A search over strain along [0001] under uniaxial stress for a target minimum direct gap in AlIn3AsP3 (P3m1)

For AlIn3AsP3 (P3m1), we look for the strain along [0001] under uniaxial stress that gives a minimum direct gap of 0.915 eV, accepting a deviation of 0.010 eV. The runs are done with GPAW at the r2SCAN level. In this protocol, the allowed settings are fixed to -0.75, 0, +0.75 and +1.5 %. Intermediate settings cannot be run.

We start at 0 % and obtain 1.071 eV. The value is above the target. A single run does not show the direction, so we try +1.5 % next and obtain 0.914 eV. Since this value is within the tolerance, we stop here, after two runs.